Which share of As replaced by Sb brings the density of Al5As4P (Imm2) to 3.455 g/cm³, within 0.030 g/cm³, can be answered with PBEsol calculations in GPAW 26.7.0, and that is what was done here. The choice is restricted to 0, 25, 50, 75 and 100 %, since those are the only settings at which runs can be made.

Starting at 75 %, the calculation yields 3.889 g/cm³.

That is too high, and since a single run does not show which way to go, a second run was made at 100 %, giving 3.996 g/cm³.

The last step went the wrong way, so the next run is on the other side, at 50 %, giving 3.761 g/cm³.

The last step went the right way but not far enough, so the next run is further on at 0 %, giving 3.444 g/cm³.

That falls within the tolerance, so no further runs are needed.